Which of 13 crystals of space group Imm2 has a formation energy of -0.7299 eV/atom, within 0.1000 eV/atom? We calculate the formation energy one candidate at a time with PBEsol in Quantum ESPRESSO 7.5.

Below, each candidate is listed with its mean nearest-neighbour distance from earlier calculations.

| candidate | mean nearest-neighbour distance (Å) |
|---|---|
| SrHfAl2O6 | 1.954 |
| Ag2Au6Sn | 2.879 |
| Al2NiCu | 2.479 |
| AlGa2N3 | 1.909 |
| Si3GeSn2 | 2.468 |
| Zr2HfTiNbN5 | 2.190 |
| NbCrWN3 | 2.074 |
| Hf3Si3N8 | 1.871 |
| Zn3SeS2 | 2.336 |
| Mg2Cu3O5 | 1.930 |
| CaMg3CdO5 | 2.166 |
| Hf2NbCN2 | 2.222 |
| HfTi2VO8 | 1.935 |

For crystals of space group Imm2, earlier results mostly pair a larger mean nearest-neighbour distance with a higher formation energy. Candidates are picked with this in mind.

We start with Hf2NbCN2, which gives -1.4820 eV/atom. Below target, so we choose a larger mean nearest-neighbour distance. Si3GeSn2 (2.468 Å) gives 0.1264 eV/atom. A linear estimate based on the last two results gives a mean nearest-neighbour distance of about 2.337 Å. Of the remaining crystals, Zn3SeS2 is closest at 2.336 Å, and its result is -0.7654 eV/atom. This crystal is the one sought, so the search ends after three runs.